At what strain along [0001] under uniaxial stress does the product of resistivity and mean free path of Be (hcp) reach 19.623 ×10⁻¹⁶ Ω m², within 0.200 ×10⁻¹⁶ Ω m²? To be settled by optB88-vdW calculations in VASP 6.6.1. Calculations are limited to the settings -2.4, -1.2, 0, +1.2 and +2.4 %.

Run 1, at -1.2 %, gives 18.375 ×10⁻¹⁶ Ω m².

Since the value is too low and one run cannot show the trend, a run at 0 % follows. It gives 19.743 ×10⁻¹⁶ Ω m².

This meets the target. Setting 0 %, result 19.743 ×10⁻¹⁶ Ω m², after two runs.